Search over 11 crystals of four elements for a longitudinal speed of sound of 5.758 km/s, within 0.100 km/s. One r2SCAN+rVV10 calculation per candidate, run in the unnamed plane-wave code. Each candidate's volume per atom is already known from earlier calculations, as listed below.

```
candidate   structure  volume per atom (Å³)
YSc2AlO6           R3                11.419
HfAl2SnO6      P4/mmm                 9.952
Cr3AlCd2S8       R-3m                19.223
TaAlPb2O6       Fm-3m                11.972
Sr2CuTeO6        I4/m                12.408
AlInBiP           R3m                28.413
ZrGePb2O6        Amm2                13.521
AlGaCu2O4       P-3m1                10.302
Sr2SiN2Cl2       C2/m                22.376
GaInCu2Se4      I-42m                22.800
Sn3TeSeS         P3m1                27.654
```

For crystals of four elements, earlier results link volume per atom and longitudinal speed of sound: where the volume per atom is larger, the longitudinal speed of sound is mostly lower. This sets the order of the search.

Starting with YSc2AlO6: 8.314 km/s.

The result is too high. Moving to a larger volume per atom, Sr2SiN2Cl2 at 22.376 Å³ gives 4.567 km/s.

From the last two results on a straight line, the target lies at about 18.893 Å³ in volume per atom. The run on Cr3AlCd2S8 (19.223 Å³) gives 5.811 km/s.

This crystal meets the target within the tolerance. The search stops here.